**Control of volume per atom in Ga3AlN4 (Pm) by strain along [010] under uniaxial stress**

For Ga3AlN4 (Pm), the strain along [010] under uniaxial stress is sought at which the volume per atom equals 11.27 Å³ to within 0.01 Å³. Each run uses PBEsol in VASP 6.6.1. The available settings are limited to -1.2, 0, +1.2 and +2.4 %.

The first run, at +1.2 %, gives 11.20 Å³. So far the value is too low. The next setting, +2.4 %, is chosen on the side indicated by the fact that stretching a crystal usually gives it more volume, and it gives 11.27 Å³. This run is within the tolerance, and the search concludes after two runs.